We search for the pressure at which the lattice parameter a of NiPt2IrSi2 (R-3m) reaches 3.29 Å within 0.01 Å, using LDA calculations in the unnamed plane-wave code. The available settings are limited to 0, 2, 4 and 8 GPa.

A first run at 0 GPa gives a value of 3.36 Å. The current value is too high. Since pressure usually shortens the lattice parameters, the next run uses 2 GPa and gives 3.34 Å. From a straight line through the two most recent runs, the target lies at roughly 7.0 GPa. At 8 GPa, the closest available setting, we find 3.29 Å. This lies within the tolerance of the target, and the search ends here.